At which share of Nb replaced by Ta does the bulk modulus of Nb (bcc) come to 194.85 GPa, to within 1.00 GPa? We answer this question with PBE calculations in VASP. Only the settings 0, 25, 50, 75 and 100 % may be used for runs. Intermediate values are not accessible.

At 50 %, the initial run gives 183.84 GPa. This value is too low. One run alone cannot show which way to go, so we next calculate at 0 %, with the result 170.57 GPa. A linear estimate from the last two results places the target near 91 %. We therefore run at 100 %, the nearest setting available, and obtain 196.99 GPa. Since the target is bracketed by the runs at 50 % and 100 %, the next run is at 75 %, between the two. It gives 191.39 GPa. The search ends without a suitable setting. The results for 75 % and 100 %, which are adjacent settings, lie on either side of 194.85 GPa, yet neither is within the tolerance. Of the two, 100 % comes closest, giving 196.99 GPa. Interpolating linearly between them, one would reach the target at about 90 %.